Target volume per atom of Ta2Nb3As5 (C2/m): determination of the pressure

Calculations with PET-MAD-S 1.6 in UPET determine the pressure at which the volume per atom of Ta2Nb3As5 (C2/m) comes to 18.68 Å³, within 0.09 Å³. Settings other than 0, 3, 6 and 9 GPa are not available.

The first run, at 3 GPa, gives 18.39 Å³.

The current value is too low. It is known that pressure lowers the volume per atom, so the search moves to 0 GPa and obtains 18.84 Å³. The search ends without a match. Settings 0 GPa and 3 GPa are neighbours whose results bracket 18.68 Å³, yet both fall outside the tolerance. Closest is 0 GPa, at 18.84 Å³, and a straight line between the two results meets the target near 1.1 GPa.